This section concerns the share of Lu replaced by Sc needed for the Debye temperature of LuMg (CsCl type) to reach 351.72 K, within a tolerance of 7.00 K. I ran PET-OMAD-S calculations in UPET 0.3.1 at successive settings. Calculations can be carried out only at the following settings: 0, 33.3, 66.7 and 100 %.

The first run, at 33.3 %, gave 238.28 K. The result is too low, but one point cannot show the direction of change, so I added a run at 0 %. This gave 213.60 K. The last step moved the wrong way, so I next tried 66.7 %, on the other side, which gave 276.61 K. The last step moved in the right direction but not far enough, so I went on to 100 %, which gave 354.10 K. The result agrees with the target within the tolerance, and the search was complete after four runs. Interpolating between the runs, exactly 351.72 K would be reached at about 99.0 %.